In this exercise, we search 11 crystals of space group P-4m2 for one with a band gap of 1.22 eV, to within 0.05 eV. Each candidate is calculated separately with PW91 in FLEUR. All calculations start from structures relaxed beforehand with LDA. For every candidate, the mean atomic mass is known in advance. Here are the values:

| candidate | mean atomic mass (u) |
|---|---|
| Al2AsP | 40 |
| MgZnO2 | 30 |
| Ga2AsP | 61 |
| GaInAs2 | 84 |
| ZnCdO2 | 52 |
| GaInSb2 | 107 |
| GaAlAs2 | 62 |
| GaInN2 | 53 |
| GaInP2 | 62 |
| RbGaCuN2 | 49 |
| RbGaCuAs2 | 74 |

Earlier results for crystals of space group P-4m2 show that those with a higher mean atomic mass mostly have a smaller band gap. We use this to guide the choice.

The first candidate is RbGaCuN2, and its band gap comes out as 0.00 eV. Too low. Next is MgZnO2, whose mean atomic mass is lower, at 30 u. Its result is 2.12 eV. The last two results, joined by a straight line, point to a mean atomic mass of about 38 u. Among those left, Al2AsP is closest at 40 u. It gives 1.22 eV. That meets the target of 1.22 eV within the tolerance, so this is the crystal we wanted.